### Screening of crystals with the Heusler structure for elastic constant C11

Calculations with PBE in VASP, made for one candidate at a time, are used to identify which of 13 crystals with the Heusler structure has an elastic constant C11 of 241.43 GPa, within 10.00 GPa.

For each candidate, the volume per atom is known from earlier calculations and is given here.

```
candidate  volume per atom (Å³)
FeRu2Pb                    15.7
RuWMo2                     15.5
CsRbAu2                    39.6
Li2AgSn                    17.4
Ta2CoMo                    15.7
ScZn2Au                    16.6
LiPd2Sn                    16.0
MnGaCo2                    11.7
ZrCu2Hg                    16.5
LiIn2Ru                    17.3
ScInNi2                    15.5
MnTlNi2                    14.4
TiCo2Hg                    14.0
```

Previous results show a trend within crystals with the Heusler structure: a larger volume per atom mostly goes with a lower elastic constant C11. The search uses this to choose.

First in line is CsRbAu2. Its calculated elastic constant C11 is 20.22 GPa.

Since the result falls short of the target, the next candidate is LiIn2Ru, with a smaller volume per atom of 17.3 Å³. Its result is 121.54 GPa.

This is too low, so a crystal with a smaller volume per atom comes next: MnGaCo2, whose volume per atom is 11.7 Å³. It gives 247.22 GPa.

That crystal meets the target of 241.43 GPa, and the search stops here.